## Finding the biaxial strain in the (0001) plane that gives La3Ag3Si2Ge (P-6) a target volume per atom

Runs with PBEsol in VASP are used to find the biaxial strain in the (0001) plane at which the volume per atom of La3Ag3Si2Ge (P-6) equals 21.928 Å³ within 0.020 Å³. Calculations are available only at the following settings: -1, -0.5, 0, +0.5 and +1 %.

We start at 0 % and obtain 22.045 Å³.

So far the result is too high. It is known that stretching a crystal usually gives it more volume. The search therefore continues with -0.5 % and obtains 21.924 Å³.

This lies within the tolerance of the target, so the search ends after two runs.